SrC2 (I4/mmm): the thickness of a film with (110) faces required for a specified band gap

Calculations with r2SCAN in GPAW were used to establish the thickness of a film with (110) faces at which SrC2 (I4/mmm) attained a band gap of 2.353 eV, with a tolerance of 0.020 eV. The grid of settings comprised 5.8, 8.7, 11.6 and 14.6 Å only.

At 14.6 Å, the initial calculation yielded 2.016 eV.

Since the result from the extreme setting used first was too low, all remaining candidates lay on one side of it. The run with 8.7 Å followed and yielded 2.128 eV.

The value had moved towards the target without reaching it, so the search continued in the same direction at 5.8 Å, giving 2.350 eV.

The target was met at 5.8 Å, where the calculation gave 2.350 eV.